Finding the pressure that gives La2PdO4 (I4/mmm) a chosen change in volume per atom

The change in volume per atom of La2PdO4 (I4/mmm) is to be brought to -1.662 %, within 0.200 %, by a suitable choice of pressure. The calculations use PET-OMat-S in UPET. Only the settings 2, 4, 6 and 8 GPa are available for runs.

The first run, at 6 GPa, gives -4.453 %. The value is below the target, and a single run does not show which way to go. A second run at 4 GPa gives -3.091 %. A straight line through the last two runs reaches the target at about 1.9 GPa. The nearest available setting is 2 GPa, which gives -1.610 %. The result lies within the tolerance, and the search stops here.